The question here concerns PtS (P4_2/mmc): what thickness of a film with (101) faces brings its minimum direct gap to 0.687 eV, give or take 0.005 eV? Calculations with r2SCAN, carried out in VASP, provide the answer. For this question we are restricted to runs at 9, 12.1, 15.1 and 18.1 Å.

A first calculation at 12.1 Å returns 0.768 eV. So far the value is above the target. To learn which way to go, we make a second run at 18.1 Å, and it returns 0.667 eV.

The target lies between the results at 12.1 Å and 18.1 Å, so the next run is at 15.1 Å, between the two. It gives 0.690 eV. That is within the tolerance around the target of 0.687 eV, which brings the search to an end.